Which of these 8 crystals of space group I422 comes to a bulk modulus of 21.33 GPa, within 5.00 GPa? Each is calculated in turn with PBEsol using the unnamed code. The candidates and their mean nearest-neighbour distances, as found in earlier calculations, are these:

<table>
<tr><th>candidate</th><th>mean nearest-neighbour distance (Å)</th></tr>
<tr><td>KNaAl2Te4</td><td>2.841</td></tr>
<tr><td>Al4CuIr</td><td>2.544</td></tr>
<tr><td>ZnAl4Ni</td><td>2.513</td></tr>
<tr><td>Al4CuRh</td><td>2.537</td></tr>
<tr><td>In4CuAg</td><td>2.812</td></tr>
<tr><td>Ga4CuIr</td><td>2.571</td></tr>
<tr><td>KNaGa2Te4</td><td>2.844</td></tr>
<tr><td>Ta4NiPt</td><td>2.608</td></tr>
</table>

Earlier results for crystals of space group I422 show that those with a larger mean nearest-neighbour distance mostly have a lower bulk modulus. This guides the choice among the candidates. Starting with Ga4CuIr, we obtain a bulk modulus of 129.88 GPa. This is too high, so a crystal with a larger mean nearest-neighbour distance is next: In4CuAg, with 2.812 Å. It gives 71.95 GPa. The last value is too high. A larger mean nearest-neighbour distance points to KNaGa2Te4, at 2.844 Å, which gives 22.85 GPa. This crystal is therefore the one sought, and the search ends after three runs.